**Search over biaxial strain in the (10-10) plane for a target volume per atom of CdSe (wurtzite)**

Calculations with LDA in CP2K are used to find the biaxial strain in the (10-10) plane at which the volume per atom of CdSe (wurtzite) comes to 28.011 Å³, within 0.050 Å³. For this question, results can be obtained at -2, -1, 0, +1 and +2 % only.

A first run was made at 0 %, giving 27.554 Å³. The value obtained so far is too low. Since stretching a crystal usually gives it more volume, the next run is made with +1 %, which gives 27.795 Å³.

The linear estimate based on the last two runs is about +1.9 %. Since +2 % is the nearest available setting, it was chosen, giving 28.036 Å³. The value is accepted, since it falls within the tolerance of the target. The search ends after three runs.